Which of the crystals of three elements meets the maximum zone-centre phonon frequency without LO shift target

The question is which of 9 crystals of three elements reaches a maximum zone-centre phonon frequency without LO shift of 371.7 cm⁻¹, within 10.0 cm⁻¹. Candidates are calculated one after another using SevenNet-0 in SevenNet.

Bulk modulus of each candidate, from earlier calculations:

| candidate | structure | bulk modulus (GPa) |
|---|---|---|
| TiWN | P3m1 | 283.55 |
| TiGa3N4 | Pm-3m | 216.82 |
| BaCuF3 | cubic perovskite | 69.08 |
| Ta2CO | P-6m2 | 234.20 |
| Zr4HfS10 | I4/m | 128.55 |
| CuBiO3 | R-3c | 92.05 |
| NiPdGe2 | P2_1/c | 117.10 |
| Sc2CdO4 | spinel | 133.90 |
| ScIn3O6 | R3 | 155.60 |

For crystals of three elements, earlier calculations found a higher maximum zone-centre phonon frequency without LO shift mostly where the bulk modulus is higher. The next candidate is picked on that basis.

Starting with Ta2CO: 468.0 cm⁻¹. The value lies above the target. A lower bulk modulus is called for, and ScIn3O6, at 155.60 GPa, gives 567.3 cm⁻¹. Contrary to the rule of thumb, ScIn3O6 moved away from the target, so the bulk modulus is not all that matters. The search continues. Since the value is too high, BaCuF3 is tried next for its lower bulk modulus of 69.08 GPa. It gives 377.9 cm⁻¹. This is the crystal sought, and the search ends.